A crystal of the required longitudinal speed of sound among crystals of space group P-6m2

The exercise asked which of 12 crystals of space group P-6m2 had a longitudinal speed of sound of 7.3 km/s, within 0.1 km/s. The longitudinal speed of sound was calculated with PBE in CP2K, one candidate at a time. Each candidate's mean nearest-neighbour distance had been calculated earlier. The values were as follows.

| candidate | mean nearest-neighbour distance (Å) |
|---|---|
| Y4As2Se3 | 2.844 |
| LaYAl6 | 2.859 |
| LuGaIn2O6 | 2.097 |
| PtRu5 | 2.645 |
| Y2Te2Se | 2.954 |
| WN2 | 1.651 |
| Y2Te2S | 2.910 |
| Y2Te2O | 2.738 |
| KSn2AsBr2 | 3.141 |
| ZnSiN2 | 1.935 |
| LaScO3 | 2.237 |
| WP2 | 2.276 |

Among crystals of space group P-6m2, earlier results showed that the longitudinal speed of sound was mostly lower where the mean nearest-neighbour distance was larger. The search followed this trend.

Starting with Y4As2Se3, we found a longitudinal speed of sound of 4.2 km/s. The value lay below the target, so the search moved to a smaller mean nearest-neighbour distance. For ZnSiN2, with 1.935 Å, the calculation gave 7.3 km/s. The result was within the tolerance of the target, which identified this crystal as the one sought.